The task is to find, among 9 crystals of the NiAs type, a crystal with a Fermi velocity of 5.3 ×10⁵ m/s, within 0.1 ×10⁵ m/s. Candidates are calculated one at a time with LDA in Quantum ESPRESSO 7.5.

For each candidate, the mean nearest-neighbour distance from previous calculations is given in the table below.

| candidate | mean nearest-neighbour distance (Å) |
|---|---|
| NbN | 2.18 |
| HfN | 2.24 |
| NbS | 2.49 |
| AuSn | 2.79 |
| MoP | 2.43 |
| TaC | 2.25 |
| AlAg | 2.74 |
| HgTe | 2.99 |
| RhAs | 2.51 |

In earlier results for crystals of the NiAs type, the Fermi velocity is mostly higher when the mean nearest-neighbour distance is larger. This relation is used to select the next candidate.

The search starts with HfN, which gives 5.0 ×10⁵ m/s. This is below the target, so the next candidate has a larger mean nearest-neighbour distance: TaC, with a mean nearest-neighbour distance of 2.25 Å. It gives 4.7 ×10⁵ m/s. The result for TaC moved away from the target, contrary to the working rule, so the mean nearest-neighbour distance does not determine the outcome alone. The search continues. Since the value falls short of the target, a crystal with a larger mean nearest-neighbour distance is chosen next. This is NbS, at 2.49 Å, which gives 5.3 ×10⁵ m/s. The result agrees with the target of 5.3 ×10⁵ m/s within the tolerance. The search ends with this crystal.